Target: a band gap of 1.013 eV (tolerance 0.020 eV) for ZrPtSnSe6 (R3), adjusted through the biaxial strain in the (0001) plane. Method: HSE06@PBE, GPAW 26.7.0. The calculations used crystal structures that had been relaxed with rev-vdW-DF2. Within this data set, the setting takes the values -1.6, -0.8, 0, +0.8 and +1.6 % only.

The initial calculation at 0 % yields 1.141 eV. The result lies above the target. A second run at +0.8 %, needed to establish the direction, gives 1.008 eV. This meets the target within the tolerance, so the search terminates.